# Tuning the density of Hf2S (P6_3/mmc) by biaxial strain in the (0001) plane

Calculations with SevenNet-l3i5, performed in SevenNet 0.13.0, are used to determine the biaxial strain in the (0001) plane at which the density of Hf2S (P6_3/mmc) equals 11.209 g/cm³ to within 0.010 g/cm³. Within this study, a crystal can be evaluated at -2.4, -1.6, -0.8 and 0 % only.

A first calculation is made at 0 % and returns 11.030 g/cm³.

The result up to this point is too low. Given that stretching a crystal usually lowers its density, the setting −1.6 % is examined next. It gives 11.215 g/cm³.

At −1.6 % the value of 11.215 g/cm³ meets the target, and the search concludes after two runs.

Exactly 11.209 g/cm³ would, by interpolation between the runs, correspond to a setting of about −1.548 %.